I wanted to find the biaxial strain in the (100) plane at which MgZnCl4 (C2/m) had a band gap of 4.475 eV, to within 0.010 eV, and ran PBE+D3(BJ) calculations in the unnamed plane-wave code to find it. I was limited to runs at -1.6, -0.8, 0, +0.8 and +1.6 %, so no intermediate settings were tried.

The starting point was +0.8 %, and the run there gave 4.344 eV. This was too low. With only one result I could not tell which way to move, so the second run was at 0 %, giving 4.391 eV. From a linear estimate based on the last two runs, the target lay at about -1.43 %. I used -1.6 %, the nearest setting available, and got 4.475 eV. That matched the target of 4.475 eV within the tolerance, so I stopped.